Which of 10 films that contain antimony has an ionisation energy within 0.1 eV of 5.2 eV? Candidates are calculated one by one with PBE in the unnamed plane-wave code.

The band gap of each candidate is known from earlier calculations and is listed below.

```
candidate           crystal structure    film  band gap (eV)
Na6BiSb(11-20)                  P-6m2  10.9 Å           0.28
GaInSb2(11-20)                    R3m   6.8 Å           0.18
Al3InSb2P2(010)                    Cm   4.2 Å           1.73
In4SbAs3(11-20)                  P3m1   4.4 Å           1.68
Al2Ga3SbAs4(010)                 Imm2   8.3 Å           0.84
Ga2InSbAs2(11-20)                P3m1  10.7 Å           0.66
CaSb2O6(11-20)                  P-31m   8.0 Å           1.70
Ga2SbAs(11-20)                   P3m1   8.4 Å           1.09
LiSbSe2(010)                   P2_1/m  14.4 Å           0.37
Al2Ga2InSb5(11-20)                R3m   4.5 Å           1.16
```

For films that contain antimony, earlier results link a larger band gap with a higher ionisation energy in most cases. Candidates are picked on that basis. The first calculation, for Al2Ga2InSb5(11-20), yields an ionisation energy of 4.9 eV. The value falls short of the target, so the search moves to a larger band gap. In4SbAs3(11-20), at 1.68 eV, gives 5.2 eV. This crystal meets the target, which ends the search.